## Finding a crystal with a set work function among films that contain tellurium

Goal: find among 10 films that contain tellurium a crystal whose work function is 4.721 eV, within 0.030 eV. Each candidate was calculated separately with PBEsol in GPAW.

Earlier calculations had given the mean nearest-neighbour distance for every candidate, as shown in the following table.

| candidate | crystal structure | film | mean nearest-neighbour distance (Å) |
|---|---|---|---|
| Al2GaInTe3Se(010) | Immm | 5.8 Å | 2.78 |
| CsTaTe3(10-10) | P6_3/mmc | 6.9 Å | 2.98 |
| PtTeSe(11-20) | P3m1 | 9.8 Å | 2.50 |
| Sn2TeS(11-20) | R-3m | 6.4 Å | 2.83 |
| NbTe2(010) | C2/m | 7.3 Å | 2.64 |
| ZnCoTe2(11-20) | R3m | 6.2 Å | 2.47 |
| Tl2SnPbTe4(100) | C2/m | 7.4 Å | 3.04 |
| NiTe(10-10) | NiAs type | 10.3 Å | 2.56 |
| AgIrTe4(010) | P2_1/c | 13.2 Å | 2.65 |
| MnTeS(100) | Pca2_1 | 5.9 Å | 2.35 |

We used a trend from earlier results for films that contain tellurium: those with a larger mean nearest-neighbour distance mostly have a smaller work function.

For AgIrTe4(010), the first candidate, the result was 4.607 eV.

Since the result was too low, we chose NiTe(10-10), with a smaller mean nearest-neighbour distance (2.56 Å). Its result was 4.673 eV.

From a linear estimate through the last two results, the target lay near a mean nearest-neighbour distance of 2.49 Å. Of the candidates left, PtTeSe(11-20) came closest with 2.50 Å. It gave 4.740 eV.

With 4.740 eV, PtTeSe(11-20) met the target of 4.721 eV. The search took three runs.